I looked for one of 10 crystals of the CsCl type with a Young's modulus of 32.69 GPa within 5.00 GPa, calculating the candidates one by one with PET-MAD-S 1.6 in UPET 0.3.1.

The candidates' mean nearest-neighbour distances, from calculations done earlier, are set out in this table:

```
candidate  mean nearest-neighbour distance (Å)
ScAg                                      2.96
LaCd                                      3.39
LaHg                                      3.38
AlPd                                      2.64
CaCd                                      3.30
YCu                                       3.00
TiOs                                      2.68
LuAg                                      3.05
LiHg                                      2.86
LaZn                                      3.24
```

I chose candidates with one trend in mind: in earlier results for crystals of the CsCl type, those with a larger mean nearest-neighbour distance tend to have a lower Young's modulus.

I started with TiOs, which came out at 253.61 GPa.

With the result too high, I turned to LaHg, which has a larger mean nearest-neighbour distance (3.38 Å), and obtained 39.89 GPa.

Since the result is above the target, I picked LaCd, whose mean nearest-neighbour distance is larger, at 3.39 Å. It came out at 29.27 GPa.

So the answer is LaCd, at 29.27 GPa, found in three runs.